# A search among crystals that contain hafnium for a prescribed formation energy

We search 10 crystals that contain hafnium for one with a formation energy of −1.1040 eV/atom within 0.1000 eV/atom, calculating formation energy with r2SCAN in the unnamed code for one candidate at a time. For each candidate, the volume per atom is available from earlier calculations and is given in the table below.

```
candidate	structure	volume per atom (Å³)
ZrHfTi2O8	Pmm2	10.5
HfNb3CN3	Amm2	11.2
HfSiN2O	Cc	15.1
Hf3Sn3P5N3	P-6	23.4
Zr3HfO8	P4/mmm	10.9
Zr3HfN4	P-6m2	11.9
ZrHfTiAlN	Amm2	16.0
HfTi3N4	P4/mmm	10.1
HfCd3	I4/mmm	21.0
ScHfN2	R-3m	11.5
```

Earlier results for crystals that contain hafnium show that a larger volume per atom mostly accompanies a higher formation energy. This trend guides the choice of candidates.

Starting with Zr3HfO8, the formation energy is −3.6981 eV/atom. The last value lies below the target. Moving to a larger volume per atom, HfCd3 (21.0 Å³) is calculated, and 0.1505 eV/atom is obtained. The next candidate, ZrHfTiAlN, has a smaller volume per atom of 16.0 Å³, chosen because the last result was too high. Its result is −1.0641 eV/atom. As this result lies within tolerance of the target value, this crystal is the one sought.